For WSiGe (C2/m), the biaxial strain in the (010) plane is sought that gives a volume per atom of 13.92 Å³ to within 0.05 Å³. Each setting is evaluated with PET-OMAD-S in UPET. Because the runs were restricted to -2.4, -1.2, 0, +1.2 and +2.4 %, intermediate settings are not considered here.

The first run, at 0 %, gives 14.15 Å³.

As the result is too high and stretching a crystal usually gives it more volume, the search moves to -1.2 %. That run gives 13.91 Å³.

In total two runs were needed, as this result falls within the tolerance.

Between the runs, interpolation gives about -1.15 % as the setting for exactly 13.92 Å³.